Goal: a volume per atom of 29.378 Å³ for Sb4Te3Se3 (C2/m), within 0.100 Å³, set by share of Sb replaced by Bi. All runs are PBE+D3(BJ) calculations in VASP. Only the following settings are available for runs: 0, 25, 50, 75 and 100 %.

The search begins at 100 %, with a result of 30.957 Å³. The first run already used a setting at the end of the range, and its value came out too high. That leaves only the settings on one side of it, so the next run uses 50 %. It gives 29.830 Å³. The last two runs, joined by a straight line, meet the target at roughly 30 %. The next run is at 25 %: 29.344 Å³. That meets the target within the tolerance. The search stops here after three runs.